Solution sheet: biaxial strain in the (111) plane and the volume per atom of LaRu4P12 (Im-3)

We look for the biaxial strain in the (111) plane that brings the volume per atom of LaRu4P12 (Im-3) to 15.341 Å³. A deviation of 0.030 Å³ is allowed. The method is r2SCAN, in VASP 6.6.1. We can run the calculation at -2.4, -1.6, -0.8 and 0 % only.

The calculation at 0 % comes first. It gives 15.505 Å³.

The value so far is too high. We know that stretching a crystal usually gives it more volume. So the next setting is -1.6 %. It gives 15.162 Å³.

A linear estimate from the last two runs gives about -0.77 %. The closest setting we can use is -0.8 %. The result is 15.334 Å³.

This is within the tolerance of the target value. We stop here after three runs.